The question here is which of the 11 crystals of space group Pmn2_1 comes to a mean nearest-neighbour distance of 2.446 Å, to within 0.030 Å. Calculations are done one candidate at a time, with r2SCAN in the unnamed plane-wave code. The table below gives the known mean atomic mass for every candidate.

\begin{tabular}{lr}
\hline
candidate & mean atomic mass (u) \\
\hline
FeAg2GeSe4 & 83 \\
TiVO4 & 27 \\
Ni4SiGe & 56 \\
Li2CdSnS4 & 47 \\
Al2AsP & 40 \\
Zr2SO3 & 44 \\
YTaO4 & 56 \\
In2AsP & 84 \\
Ga2AsP & 61 \\
FeTeS & 72 \\
GaInSb2 & 107 \\
\hline
\end{tabular}

The choice was guided by earlier results for crystals of space group Pmn2_1: where the mean atomic mass is higher, the mean nearest-neighbour distance is mostly larger as well.

FeTeS is calculated first and gives 2.370 Å. As the result falls short of the target, the next candidate has a higher mean atomic mass. FeAg2GeSe4 (83 u) yields 2.451 Å. The search ends with this crystal, whose result is within the tolerance.